Our candidates are 14 crystals that contain lead. The goal is a formation energy of -0.986 eV/atom, within 0.090 eV/atom. Each calculation uses PBEsol in the unnamed plane-wave code and covers one crystal.

The table below lists the volume per atom for every candidate, taken from earlier calculations.

```
candidate           volume per atom (Å³)
ZrRuPb2O6 (Amm2)                    13.3
CaTi2PbO6 (Pmm2)                    12.7
Ti2SnPb3O9 (Cmmm)                   12.6
Hf2Pb3S7 (I4/mmm)                   24.1
PbF3 (Fm-3m)                        22.6
InPb4Te5 (I4/mmm)                   32.7
CuPb2TeO6 (I4/m)                    12.9
Fe2SnPbO6 (P4/mmm)                  10.9
Sr2ZrPbO6 (Fm-3m)                   14.5
SrCaTiPbO6 (I-4)                    12.8
Li4AuPd3Pb4 (C222)                  20.4
ThPb (CsCl type)                    29.2
CsRbPb2I6 (Pmn2_1)                  42.8
Nb6PbS16 (Amm2)                     22.0
```

To choose, we use what earlier results show for crystals that contain lead. Those with a larger volume per atom mostly have a higher formation energy as well.

We begin with Fe2SnPbO6 and get -1.175 eV/atom. That is too low. So next we pick a crystal with a larger volume per atom: CuPb2TeO6, at 12.9 Å³. It gives -0.991 eV/atom. The search is over after two runs: this crystal is the one we were looking for.